This entry identifies which of 11 crystals of three elements has a density of 7.0 g/cm³, within 0.1 g/cm³. It calculates the density for one candidate at a time with PET-OMAD-S in UPET 0.3.1. The table below gives the known mean atomic mass for all candidates.

```
candidate                  mean atomic mass (u)
LiBS2 (I-42d)                              20.5
Ge7SnSb4 (P2)                              92.8
TaCuW2 (F-43m)                            153.0
Li3MgIn4 (P-4m2)                           63.1
KTaSe3 (cubic perovskite)                  91.4
LiAl2Ru (Heusler)                          40.5
Rb2HgO2 (I4/mmm)                           80.7
B3Sb2As (Imm2)                             58.5
Ge5Sn3Sb4 (P2)                            100.5
ScInN2 (C2)                                46.9
Cu2SnS3 (Cc)                               57.0
```

Among crystals of three elements, a higher mean atomic mass mostly goes with a higher density, according to earlier results. The search uses this to choose candidates.

Starting with TaCuW2, the search obtains 16.6 g/cm³. Too high. A candidate with a lower mean atomic mass follows, namely Cu2SnS3 at 57.0 u, and yields 4.8 g/cm³. The last two results, joined by a straight line, point to a mean atomic mass of about 74.9 u. Rb2HgO2 (80.7 u) lies nearest and gives 5.6 g/cm³. The result falls short of the target. The search moves to a higher mean atomic mass and takes Ge7SnSb4 (92.8 u), which gives 6.9 g/cm³. This crystal is the one the search looks for, so the search stops here.